We searched 14 crystals of three elements for one with a density of 2.98 g/cm³, to within 0.30 g/cm³. Candidates were calculated one after the other with PBEsol in GPAW. We list below the mean atomic mass of all candidates, which is known beforehand.

| candidate | structure | mean atomic mass (u) |
|---|---|---|
| Ca4P2O | I4/mmm | 34.04 |
| NbCo6W | P4/mmm | 78.79 |
| Mg5Zn3O8 | I4/mmm | 27.85 |
| Hf3NbAl12 | Im-3m | 59.51 |
| LaCrGe2 | Cmcm | 84.04 |
| Nb2Pd3Se8 | Pbam | 87.45 |
| HfCo6Si6 | P6/mmm | 53.89 |
| ScInN2 | I4_1/amd | 46.95 |
| LaNi4Au | P-6m2 | 95.11 |
| CaTi2S4 | Imma | 37.72 |
| Ni2PdSn | Heusler | 85.63 |
| Mn3Fe2Pt | P-3m1 | 78.60 |
| ZrNbFe2 | Amm2 | 73.95 |
| VInC2 | R3m | 47.45 |

In earlier results for crystals of three elements, the mean atomic mass and the density mostly rise together, so that a higher mean atomic mass goes with a higher density. We use this to pick candidates.

We started with Mn3Fe2Pt, which gives 10.80 g/cm³. Since the result is too high, we moved to a lower mean atomic mass and calculated Ca4P2O (34.04 u), obtaining 2.66 g/cm³. Fitting a straight line to the last two results gives a mean atomic mass of about 35.79 u for the target. The next candidate is CaTi2S4 (37.72 u), the nearest one remaining, which gives 3.03 g/cm³. This crystal is the one we were looking for, and the search ends here.